**A target electron affinity among films that contain niobium**

For 8 films that contain niobium, LDA calculations in SIESTA 5.4.2 determine the electron affinity one crystal at a time until one matches 4.570 eV within 0.050 eV. A prior relaxation with PBEsol provides the crystal structures for these calculations.

Earlier calculations give the band gap of each candidate, listed below.

```
candidate	crystal structure	film	band gap (eV)
NbVO5(010)	Cm	9.3 Å	1.580
TaNbAg2O6(11-20)	R-3	8.2 Å	1.647
YNbO4(001)	P2/c	10.5 Å	3.487
NbGaO4(100)	C2/m	6.0 Å	3.554
NaNbO3(11-20)	R3c	11.0 Å	2.426
NbAlO4(010)	Pnc2	11.5 Å	2.864
LiNbO3(11-20)	R3c	10.3 Å	3.003
LiNbS3(11-20)	R-3	9.2 Å	0.768
```

Earlier results for films that contain niobium show that those with a larger band gap mostly have a smaller electron affinity. This guides the choice among the candidates.

1. The search begins with YNbO4(001), which gives 3.873 eV.
2. Since the value is too low, we move to a smaller band gap and calculate NbAlO4(010) (2.864 eV), which yields 4.564 eV.

This is the crystal the search looks for, so the search stops.